**Locating the biaxial strain in the (001) plane at which SnSeS (Cm) attains a given in-plane stress**

The task is to find the biaxial strain in the (001) plane that brings the in-plane stress of SnSeS (Cm) to 1.699 GPa within 0.200 GPa. To this end, calculations were performed with PBE+D3(BJ) in CP2K. Calculations can be carried out only at the following settings: -1.6, -0.8, +0.8 and +1.6 %.

The initial run was made at -0.8 % and produced -1.022 GPa. The value obtained so far is too low. Since more stretching needs more tensile stress, the next run was made at +1.6 %, which gives 1.794 GPa.

The tolerance is met, and the search is accordingly closed. If the runs are interpolated, 1.699 GPa exactly is expected at approximately +1.519 %.